Adjusting the share of Se replaced by Te to set the lattice parameter a of Bi2Sb2Se3S3 (Cm)

In this section, the share of Se replaced by Te was sought at which the lattice parameter a of Bi2Sb2Se3S3 (Cm) reached 4.156 Å to within 0.007 Å. The runs were made with SevenNet-0+D3(BJ) in SevenNet 0.13.0. Only the settings 0, 33.3, 50, 83.3 and 100 % were open to calculation.

At 83.3 %, the first calculation yielded 4.136 Å.

The value was too low. Since one run alone did not indicate the direction, a second one followed at 33.3 %, giving 4.071 Å.

The last two runs, joined by a straight line, pointed to about 99 %. The next run was therefore made at 100 %, the nearest setting available, and gave 4.155 Å.

This result met the target of 4.156 Å within the tolerance, which ended the search after three runs.